# Adjusting biaxial strain in the (010) plane to reach a target energy above the undeformed crystal in NaLiB2F8 (Amm2)

This search looks for the biaxial strain in the (010) plane that brings the energy above the undeformed crystal of NaLiB2F8 (Amm2) to 0.35 meV/atom within 0.06 meV/atom. All runs use PBEsol in Quantum ESPRESSO. Runs are possible only at the following settings: -1, -0.5, +0.5 and +1 %.

The search begins at +1 %, which gives -0.24 meV/atom.

Too low at the extreme setting means the remaining settings are all on one side. The next run uses -0.5 % and returns 0.38 meV/atom. That is close enough to 0.35 meV/atom, and the search stops after two runs.